Finding a target effective hole mass among crystals that contain silicon

Among 12 crystals that contain silicon, we look for one whose effective hole mass equals 0.620 mₑ, within 0.080 mₑ, calculating one candidate after another with PBEsol in the unnamed code.

Earlier calculations give the band gap of each candidate, as listed below.

| candidate | band gap (eV) |
|---|---|
| Al3Si5N9O (Pbcm) | 1.3 |
| ZrSiGe2O6 (Pmm2) | 1.6 |
| Zr3Mn3Ir3Si2Ge (Imm2) | 0.5 |
| BaNa2SiSe4 (I-42m) | 2.2 |
| Zr2Si3GeO12 (P2) | 4.3 |
| TiSi2O6 (C222) | 4.2 |
| Si3GeO8 (Cmmm) | 3.9 |
| SiGeO4 (Pmn2_1) | 2.9 |
| SiGeSnPbO8 (Imm2) | 0.5 |
| SnSiO4 (Pc) | 2.8 |
| TiSi4C5 (I-4m2) | 0.9 |
| SiPb6O8 (F-43m) | 2.1 |

The choice follows a trend in earlier results for crystals that contain silicon: where the band gap is larger, the effective hole mass is mostly larger as well.

First, we calculate BaNa2SiSe4 and obtain 0.962 mₑ.

Since the value is too high, the next choice is ZrSiGe2O6, with a smaller band gap of 1.6 eV. The calculation returns 0.585 mₑ.

This crystal is the one the search looks for, so the search ends here.